This section seeks the biaxial strain in the (010) plane at which ZrWMo2N4 (P2/m) attains a mean nearest-neighbour distance of 2.195 Å, to within 0.002 Å, using PET-MAD-S 1.6 as implemented in UPET. Calculations are available only at -2, -1, 0, +1 and +2 %, so the answer can be given only in terms of these settings.

The first setting tried is 0 %, which gives 2.186 Å. The present value is too low. Given that stretching a crystal usually moves its atoms apart, the appropriate step is towards +1 %, and the run at that setting returned 2.196 Å. With this value inside the tolerance, the search is complete, having taken two runs in total. If one interpolates between the runs, exactly 2.195 Å is expected at about +0.90 %.